This search uses PBE in VASP to find out at which pressure the density of SiGeSn2 (P3m1) comes to 5.138 g/cm³, within 0.020 g/cm³. For this, the options are 0, 1.5, 3 and 4.5 GPa, with nothing outside that list.

At 0 GPa, the first result is 4.858 g/cm³. So far the result is too low, and pressure raises the density. That points to 3 GPa, and the run there gives 5.126 g/cm³. Close enough to 5.138 g/cm³, so no further runs are needed.